**Searching among crystals that contain germanium for a given minimum direct gap**

Which of 11 crystals that contain germanium has a minimum direct gap of 0.635 eV, within 0.100 eV? The minimum direct gap is calculated for one candidate at a time with PBEsol in GPAW 26.7.0. Already available for all candidates is the mean atomic mass, listed here:

| candidate | structure | mean atomic mass (u) |
|---|---|---|
| PtGeSe | Pca2_1 | 116 |
| Sc2GeSe4 | I-4m2 | 68 |
| Hf3Ge3N8 | C2 | 62 |
| TiGeO4 | R-3m | 31 |
| Mg2ZrGeN4 | Cm | 34 |
| Si3GeO8 | Pmmm | 24 |
| Ti3GeO8 | Cm | 29 |
| MgGeP2 | Pna2_1 | 40 |
| SiGeSnO6 | P2 | 35 |
| SiGeO4 | Imm2 | 27 |
| Hf2SiGe3N8 | Cm | 51 |

Among crystals that contain germanium, a higher mean atomic mass has mostly gone with a smaller minimum direct gap in earlier results, and the search uses this as a guide. For the first candidate, Hf3Ge3N8, the result is 1.671 eV. The result is above the target. The next candidate, Sc2GeSe4, has a higher mean atomic mass of 68 u and gives 0.577 eV. With this result the target is met, and the search among the crystals is complete.